At what pressure does the mean nearest-neighbour distance of HfV (WC type) reach 2.78 Å, within 0.01 Å? To be settled by PET-OMat-S calculations in UPET. The available settings are 0, 5, 10 and 20 GPa. No runs are possible between or beyond them.

Run 1, at 0 GPa, gives 2.90 Å.
As the value is too high and pressure usually brings the atoms closer together, the search moves to 10 GPa. This gives 2.84 Å.
Drawing a straight line through the last two points puts the target near 20.0 GPa. The closest setting on offer is 20 GPa. Result: 2.79 Å.
Target reached: 20 GPa gives 2.79 Å. Search finished after three runs.